### The pressure required for a chosen volume per atom in PbS (rock salt)

Target: a volume per atom of 17.69 Å³ for PbS (rock salt), give or take 0.70 Å³. The setting to find is the pressure. Calculations are done with PBE in the unnamed code. The available settings are -2, -1, 0, 3, 30, 50, 75 and 100 GPa. There are no runs at any other setting.

At 0 GPa, the result is 27.12 Å³. The value so far is too high. Since pressure lowers the volume per atom, the next setting to try is 30 GPa, on the side that this points to. It gives 20.06 Å³. A straight line through the last two runs reaches the target at about 40.1 GPa. The nearest available setting is 50 GPa, which gives 18.07 Å³. This lies within the tolerance of the target, and the search is done.